## Picking from crystals of four elements by minimum direct gap

The aim is a crystal with a minimum direct gap of 0.80 eV, within 0.06 eV, chosen from 8 crystals of four elements. Candidates are calculated one by one with vdW-DF in SIESTA. Before these calculations, the structures had been relaxed with another method, namely r2SCAN+D3(BJ).

The following table gives the mean atomic mass of the candidates, which is known beforehand.

```
candidate   structure  mean atomic mass (u)
H5C5N3O           P-1                  8.79
WMo3Se4S4         R3m                 76.32
InBAsN           Amm2                 53.64
Hf2TiSe3S3         Cm                 81.99
SrBiS2F        P4/nmm                 75.94
GaBAsN           Amm2                 42.37
PtSnSe2S2        P2/m                 89.31
AlBAsN           Amm2                 31.68
```

I rely on a pattern seen earlier for crystals of four elements: those with a higher mean atomic mass mostly show a smaller minimum direct gap.

I start with InBAsN, whose minimum direct gap comes out at 1.16 eV. Too high, then. I move to SrBiS2F, whose mean atomic mass is higher at 75.94 u, and get 0.84 eV. This is near enough to 0.80 eV, and I take this crystal as the one sought.